Tuning the in-plane stress of GaIn4As2P3 (R3m) by biaxial strain in the (0001) plane

Task: find the biaxial strain in the (0001) plane at which GaIn4As2P3 (R3m) has an in-plane stress of -1.279 GPa (tolerance 0.200 GPa). Method: GFN1-xTB, in tblite 0.8.0. The admissible settings are -2.4, -1.2, +1.2 and +2.4 %, and no others.

Starting at +2.4 %: 2.356 GPa.

The value so far is too high. Since more stretching needs more tensile stress, the next setting is +1.2 %, on the side this indicates. It gives 1.221 GPa.

The linear estimate is about -1.4 %, and the nearest setting available is -1.2 %. It gives -1.284 GPa.

This is close enough to the target, and the search ends here after three runs.